### Static permittivity of Li4AsH (I4_1/a) versus strain along [001] under uniaxial stress: search for a target value

For Li4AsH (I4_1/a), the strain along [001] under uniaxial stress giving a static permittivity of 18.2 (within 0.2) is determined by r2SCAN+D3(BJ)-ATM calculations in the unnamed plane-wave code. Results can be obtained for -2.25, -1.5, -0.75 and 0 %, but not for intermediate or other settings.

At 0 %, the first run yields 20.3.

With the value of the first run too high at the extreme setting, the search can proceed in one direction only. It continues with -0.75 %, giving 19.1.

Fitting a straight line to the last two runs puts the target near -1.31 %. At -1.5 %, the nearest available setting, the result is 18.1.

With the target of 18.2 met within tolerance, no further run is needed. The search took three runs.